# Adjustment of the pressure for a chosen entropy at 298 K of LuNiSb (half-Heusler)

I searched for the pressure at which the calculated entropy at 298 K of LuNiSb (half-Heusler) equals 37.4 J/(K·mol of atoms) within 0.1 J/(K·mol of atoms). All runs used PET-OMAD-S in UPET 0.3.1. I could run the calculations only at the following settings: 0, 2, 4 and 8 GPa.

A first run at 2 GPa resulted in 36.6 J/(K·mol of atoms). The result lay below the target, and with only one run the direction was unclear. A run at 0 GPa gave 37.4 J/(K·mol of atoms). This is within the tolerance, so the search ended there after two runs.